### Searching over the biaxial strain in the (100) plane to reach a target mean nearest-neighbour distance for NbAs (I4_1md)

Our goal was a mean nearest-neighbour distance of 2.593 Å, within 0.002 Å, for NbAs (I4_1md). The question was which biaxial strain in the (100) plane gave this, and we found out by calculation with PBEsol in Quantum ESPRESSO 7.5. We restricted ourselves to -3, -1.5, 0, +1.5 and +3 %, because no calculations could be carried out at any other setting.

We started at 0 % and got 2.605 Å.
At this point the value was too high. We knew that stretching a crystal usually moves its atoms apart, so we chose -3 % as the next setting, on the side that this pointed to. It gave 2.580 Å.
From the last two points, a straight line gave about -1.4 % for the target. The nearest available setting was -1.5 %. It gave 2.592 Å.
The value lay within the tolerance, and the search was complete after three runs.